Among 8 cadmium-doped crystals, which has a substitution energy of 1.7 eV, within 0.2 eV? To find out, we calculated the substitution energy of one candidate at a time with SevenNet-l3i5+D3(BJ) in SevenNet 0.13.0. Earlier calculations give the distance to the site's neighbours of every candidate. These values are collected in the table below.

| candidate | crystal structure | defect | mean distance to neighbours (Å) |
|---|---|---|---|
| Ga2In2Se3S | P3m1 | Cd-doped, cell of 32 atoms | 2.6759 |
| GaIn3S4 | P3m1 | Cd-doped, cell of 32 atoms | 2.5992 |
| SrCO3 | R-3c | Cd-doped, cell of 40 atoms | 2.3737 |
| Al2Ga3InN6 | P3m1 | Cd-doped, cell of 48 atoms | 2.1714 |
| GaAlN2 | R3m | Cd-doped, cell of 28 atoms | 2.2107 |
| InGaZnO4 | R3m | Cd-doped, cell of 28 atoms | 2.1740 |
| Sc2Ga2InN5 | R3m | Cd-doped, cell of 40 atoms | 2.3119 |
| InSe | P6_3/mmc | Cd-doped, cell of 32 atoms | 2.6921 |

For cadmium-doped crystals, earlier results indicate that the substitution energy is mostly lower where the distance to the site's neighbours is larger. The choice of candidates follows this trend.

A first calculation for Cd-doped Al2Ga3InN6 gives 3.1 eV. This is too high, so the next candidate should have a larger distance to the site's neighbours. We chose Cd-doped Sc2Ga2InN5, with a distance to the site's neighbours of 2.3119 Å, which gives 1.8 eV. With this result, the crystal is identified after two runs.